# Screening of crystals of space group I-42m for a set band gap

Among 9 crystals of space group I-42m, a crystal with a band gap of 0.94 eV, within 0.04 eV, is sought. Each band gap comes from an LDA calculation in GPAW 26.7.0, done one candidate after another. All calculations start from structures relaxed with HSE06.

Each candidate's mean atomic mass is known beforehand and shown in the table below.

```
candidate   mean atomic mass (u)
MgGa2SiAs4                  61.4
GaCd2AuS4                   77.5
AlAuHg2S4                   94.2
B4AsP3                      26.4
GaCd2AgS4                   66.3
Mg2ScCuS4                   35.7
Zn2GaAgSe4                  78.0
GaCd2CuS4                   60.8
NaAlHg2S4                   72.4
```

Among crystals of space group I-42m, a higher mean atomic mass has mostly gone with a smaller band gap in earlier results. The search uses this as a guide.

1. Starting with GaCd2AuS4, the band gap comes out as 0.17 eV.
2. Mg2ScCuS4 follows, as its mean atomic mass of 35.7 u is lower and the last result was too low. The result is 1.93 eV.
3. Using a straight line through the last two results, the target mean atomic mass is about 59.2 u. Among the remaining candidates GaCd2CuS4 is closest, at 60.8 u, and yields 0.43 eV.

Across three runs, the search did not find the wanted crystal. Going by the results and the guiding rule, its mean atomic mass ought to be between 35.7 u and 60.8 u. None of the untried candidates is in that range. The closest result came from GaCd2CuS4, at 0.43 eV.